Searching crystals of space group P3m1 that contain selenium for a target formation energy

The runs below search 12 crystals of space group P3m1 that contain selenium for one with a formation energy of -0.22 eV/atom, within 0.04 eV/atom. Candidates are taken in turn, and each is calculated with PBE+D3(BJ) in VASP. Values of the volume per atom for all candidates, taken from earlier calculations, appear in the following table.

| candidate | volume per atom (Å³) |
|---|---|
| Bi5SbTe5Se4 | 30.73 |
| V4Te3Se2S3 | 19.59 |
| Hf2W2Se3S5 | 20.16 |
| GaSb3Te3Se3 | 28.96 |
| Ta2SeO3 | 14.31 |
| MoTeSe | 21.85 |
| WMoSe2S2 | 18.49 |
| InCuBi2Se5 | 24.64 |
| V2Te3Se | 22.73 |
| Mo4Te2Se3S3 | 19.77 |
| Hf3Se5S | 23.76 |
| Ti4TeSe6S | 20.81 |

Among crystals of space group P3m1 that contain selenium, earlier results indicate that a larger volume per atom mostly goes with a higher formation energy, so the search was steered by the volume per atom of each candidate. For InCuBi2Se5, the first crystal tried, the result is -0.33 eV/atom. Being below the target, this calls for a larger volume per atom. The next candidate is therefore GaSb3Te3Se3, whose volume per atom of 28.96 Å³ leads to -0.23 eV/atom. With this the search ended, since this crystal meets the target of -0.22 eV/atom, after two runs in total.